Using MACE-MPA-0+D3(BJ) in MACE 0.3.16, we went through 9 crystals of space group P-6m2 one candidate at a time, looking for one with a formation energy of -0.75 eV/atom, within 0.08 eV/atom.

We start from the volume per atom values of the candidates, which earlier calculations have already provided.

```json
[
  {"candidate": "CsRbNi2Cl6", "volume per atom (Å³)": 25.940},
  {"candidate": "AlGaAg2O4", "volume per atom (Å³)": 11.715},
  {"candidate": "NaLiS2", "volume per atom (Å³)": 18.418},
  {"candidate": "AlInAg2O4", "volume per atom (Å³)": 12.967},
  {"candidate": "WMoSe4", "volume per atom (Å³)": 20.480},
  {"candidate": "Lu2GaBiO6", "volume per atom (Å³)": 13.870},
  {"candidate": "GaSe", "volume per atom (Å³)": 24.582},
  {"candidate": "K2Hg2SbP", "volume per atom (Å³)": 30.079},
  {"candidate": "Lu2GaInO6", "volume per atom (Å³)": 12.846}
]
```

Earlier results for crystals of space group P-6m2 show that those with a larger volume per atom mostly have a higher formation energy, and we use this to guide the choice among them. The search starts with Lu2GaBiO6, which gives -2.70 eV/atom. The result falls short of the target, which points to a larger volume per atom. We therefore take CsRbNi2Cl6 (25.940 Å³) and obtain -1.39 eV/atom. Being below the target, this calls for a candidate with a larger volume per atom. K2Hg2SbP, at 30.079 Å³, gives -0.27 eV/atom. Our results, together with the rule that guided the search, narrow the volume per atom of the wanted crystal to a window from 25.940 Å³ to 30.079 Å³. No untried candidate lies in that window, so the search ends here after three runs. The closest result was -0.27 eV/atom for K2Hg2SbP.